We want to find the pressure at which MnGaNiPt (F-43m) has a maximum atomic spin moment of 3.773 μB, give or take 0.006 μB. To get there we run PBEsol calculations in CP2K. Keep in mind that runs are possible only at 0, 4, 8 and 12 GPa, and at no other setting.

First we try 0 GPa. The result is 3.817 μB.

Starting at the edge of the available settings gave a value above what we want. Nothing lies past that edge, so the search can only continue inward, with 4 GPa. That run gives 3.771 μB.

This result is close enough to the target of 3.773 μB, which ends the search.